At which biaxial strain in its plane does the band gap of Sb2TeSeS (single layer) reach 0.61 eV, within 0.02 eV? PBE calculations in VASP answer this. The answer is limited to the computed settings, which are 0, +1.5, +3 and +4.5 %.

Starting at 0 %, the run gives 0.88 eV. A value above the target at the end of the range leaves only one direction open. The run with +3 % comes next and gives 0.62 eV. With this run the target of 0.61 eV is reached within the tolerance, after two runs in all.